Setting the transverse strain of Y2Te2O (P-6m2) by strain along [0001] under uniaxial stress

For Y2Te2O (P-6m2), we look for the strain along [0001] under uniaxial stress that brings the transverse strain to 0.13 %, to within 0.03 %, using PBE calculations in ABINIT. Runs can be done only at -2, -1, +1 and +2 %, and at no other settings.

The first run, at -2 %, gives 0.29 %.

The value so far is too high. Since a crystal that is stretched in one direction usually shrinks across it, the next run uses -1 %, which gives 0.14 %. Close enough to 0.13 %, so no further runs are needed.